# Matching a target mean nearest-neighbour distance in Hf3N2O3 (Cmcm) through the share of Hf replaced by Ge

At what share of Hf replaced by Ge does Hf3N2O3 (Cmcm) get a mean nearest-neighbour distance of 1.888 Å, within 0.005 Å? Calculations with r2SCAN+rVV10 in the unnamed code answer that. Settings other than 0, 33.3, 50, 83.3 and 100 % could not be run, so only those values are covered.

A first run at 33.3 % yields 1.972 Å.

That is too high, and one run doesn't show which way to go, so the second run is at 50 %. It gives 1.941 Å.

A straight line through the last two runs reaches the target at about 79 %. The nearest available setting is 83.3 %, which gives 1.897 Å.

Since the change was in the right direction but too small, 100 % comes next, with 1.885 Å.

That is within tolerance of the target, so the search stops here.

By interpolation between the runs, the setting for exactly 1.888 Å is near 95.8 %.